Shear modulus of crystals of space group P3m1: search for a target value

Calculations with LDA in CP2K determine the shear modulus of 13 crystals of space group P3m1, one at a time, until one comes to 14.13 GPa, within 1.00 GPa.

Earlier calculations provide the mean nearest-neighbour distance of all candidates. They are listed here.

\begin{tabular}{lr}
\hline
candidate & mean nearest-neighbour distance (Å) \\
\hline
AlGaInN3 & 1.9376 \\
Ti2SeS3 & 2.4027 \\
Al2BiAs & 2.5314 \\
GaIn2AsP2 & 2.4492 \\
In3AsP2 & 2.5426 \\
Mg2ZnCdO4 & 1.9838 \\
Cd2HgTe3 & 2.7944 \\
Ca2PCl & 2.7586 \\
Al3Ga3SbAs5 & 2.4484 \\
GeSnSeS & 2.6141 \\
Ga3SbAs2 & 2.4624 \\
Al2InBiAs2 & 2.5441 \\
Al3BiSbAs & 2.5577 \\
\hline
\end{tabular}

Among crystals of space group P3m1, a larger mean nearest-neighbour distance has mostly gone with a lower shear modulus in earlier results. The search uses this to pick the next candidate.

1. The search starts with AlGaInN3, which gives 86.33 GPa.
2. Too high, so the search moves to a larger mean nearest-neighbour distance. Cd2HgTe3, with 2.7944 Å, gives 14.52 GPa.

This is the crystal that was looked for, and the search ends.